# Volume per atom of Li2Se (antifluorite) as a function of biaxial strain in the (001) plane

The aim is to find the biaxial strain in the (001) plane at which Li2Se (antifluorite) has a volume per atom of 18.731 Å³ to within 0.020 Å³. Each run is a SevenNet-0 calculation in SevenNet 0.13.0. Runs are restricted to 0, +0.5, +1 and +1.5 %, with no intermediate settings possible.

At 0 %, the first calculation yields 18.598 Å³. The current value is too low. It is known that stretching a crystal usually gives it more volume. Accordingly, +0.5 % comes next and yields 18.721 Å³. This meets the target within the tolerance, which ends the search.